The question here is at which share of Ga replaced by Sc the formation energy of ZnGa2O4 (spinel) reaches −2.9607 eV/atom, within 0.0600 eV/atom, and calculations with MACE-MPA-0+D3(BJ) in MACE 0.3.16 are used to answer it. It should be kept in mind that the available settings are restricted to 0, 25, 50, 75 and 100 %, and no calculation can be performed between or beyond them.

A first calculation at 75 % yields −2.8137 eV/atom. The value is above the target, and a single run leaves open which way to go. A further run is therefore made at 50 %, with the result −2.5228 eV/atom. The last step went the wrong way, so the next run is made on the other side, at 100 %. It gives −3.1161 eV/atom. No available setting gives a result within the tolerance. The target −2.9607 eV/atom falls between the results for the neighbouring settings 75 % and 100 %, yet both remain too far from it. Of these, 75 % comes closest, at −2.8137 eV/atom. Interpolating linearly between them, the target would be reached near 87 %.